This search seeks the pressure for which the volume per atom of Al2B2AsN3 (Pmm2) equals 12.409 Å³ within 0.100 Å³. All runs are rVV10 calculations in the unnamed code. Only the settings 0, 2, 4, 6 and 8 GPa are available for calculation.

Run 1 is at 0 GPa and gives 14.353 Å³. The search has so far given a value that is too high. We used the fact that pressure lowers the volume per atom to choose the next setting. That setting is 2 GPa. The result is 13.451 Å³. A linear estimate from the last two runs places the target near 4.3 GPa. The run at 4 GPa, the nearest available setting, gives 12.849 Å³. Drawing a straight line through the last two runs gives about 5.5 GPa. At 6 GPa, the nearest available setting, the result is 12.389 Å³. This result matches the target of 12.409 Å³ within the tolerance. The search ends here, after four runs.